# A crystal with a given band gap among crystals that contain sodium

Search over 12 crystals that contain sodium for a band gap of 1.845 eV within 0.300 eV. Method: HSE06@PBE in GPAW 26.7.0, one candidate per run. Before these calculations, the structures were relaxed using r2SCAN. Already available for all candidates is the mean atomic mass:

```json
[
  {"candidate": "NaAlSi2O6", "structure": "C2/c", "mean atomic mass (u)": 20.2},
  {"candidate": "RbNaSe", "structure": "half-Heusler", "mean atomic mass (u)": 62.5},
  {"candidate": "Cs2NaAlF6", "structure": "Fm-3m", "mean atomic mass (u)": 43.0},
  {"candidate": "NaNO3", "structure": "R3m", "mean atomic mass (u)": 17.0},
  {"candidate": "Na2GeO3", "structure": "Cmc2_1", "mean atomic mass (u)": 27.8},
  {"candidate": "NaSrIn3P4", "structure": "P-43m", "mean atomic mass (u)": 64.3},
  {"candidate": "Na2PHO4", "structure": "P2_1", "mean atomic mass (u)": 17.7},
  {"candidate": "NaBF4", "structure": "Cmcm", "mean atomic mass (u)": 18.3},
  {"candidate": "NaLaSn2O6", "structure": "I-42m", "mean atomic mass (u)": 49.5},
  {"candidate": "Na2PtH6", "structure": "Fm-3m", "mean atomic mass (u)": 27.5},
  {"candidate": "Na2NbBiO6", "structure": "Fm-3m", "mean atomic mass (u)": 44.4},
  {"candidate": "Na2YAgBr6", "structure": "Fm-3m", "mean atomic mass (u)": 72.2}
]
```

In earlier results for crystals that contain sodium, mean atomic masses and band gaps mostly move in opposite directions, a higher mean atomic mass going with a smaller band gap. This guides the choice. Na2PHO4 comes first and yields 6.832 eV. Above the target, so a higher mean atomic mass is needed: NaLaSn2O6, at 49.5 u, gives 3.676 eV. A linear estimate places the target near a mean atomic mass of 67.9 u. Of the remaining candidates, NaSrIn3P4 (64.3 u) is closest and yields 0.852 eV. By a straight line through the last two results, the target lies at a mean atomic mass of about 59.1 u, so RbNaSe (62.5 u) is next: 2.632 eV. No remaining candidate lies in the required mean atomic mass window of 62.5 u to 64.3 u, which follows from the results and the rule that guided the search. The search therefore stops here, after four runs. Closest was RbNaSe, at 2.632 eV.